At which share of As replaced by P does the mean nearest-neighbour distance of LaPd2As2 (I4/mmm) reach 2.5054 Å, within 0.0060 Å? Calculations with LDA in Quantum ESPRESSO answer this. Runs can only be done at 0, 25, 50, 75 and 100 %. Nothing in between is available.

We start at 75 % and obtain 2.5233 Å. With the value too high and no trend from one run, the next calculation at 25 % gives 2.5726 Å.

A straight line through the two latest runs crosses the target at about 93 %. The run at 100 %, nearest to this, gives 2.5084 Å. This meets the tolerance, which ends the search after three runs.